The aim was to find the share of Ti replaced by Nb at which the net spin moment per atom of TiMnP2 (P-3m1) reached 0.617 μB, within 0.005 μB. This was determined by calculations with PBE in the unnamed code. Runs were possible only at the following settings: 0, 33.3, 66.7 and 100 %.

A first calculation was carried out at 33.3 % and gave 0.608 μB.

Being too low, the result called for a second run, since one run alone did not indicate the direction. At 100 %, the value was 0.492 μB.

Reversing the direction, the next run was made at 0 %, where the value was 0.620 μB.

As this was within the tolerance, the search stopped at that point.

Exactly 0.617 μB would be reached, by interpolation between the runs, at about 8.3 %.